We require the thickness of a film with (101) faces that brings the electron affinity of BeO (P4_2/mnm) to 1.39 eV (tolerance 0.01 eV). Runs were made with VASP at the HSE06 level. Runs are limited to 4.6, 7, 9.3 and 11.6 Å, and no intermediate settings are available.

We began at 11.6 Å, which gives 1.18 eV. Because the first setting was at the edge of the range and its value was too low, the remaining settings all lie in one direction. 7 Å follows and returns 1.27 eV. The change was in the right direction but insufficient, so we went on to 4.6 Å, which gives 1.39 eV. That is close enough to the target, and the search stops at this point.

The following table summarises every run, in the sequence in which each was made.

```
thickness (Å)  electron affinity (eV)
11.6                             1.18
7                                1.27
4.6                              1.39
```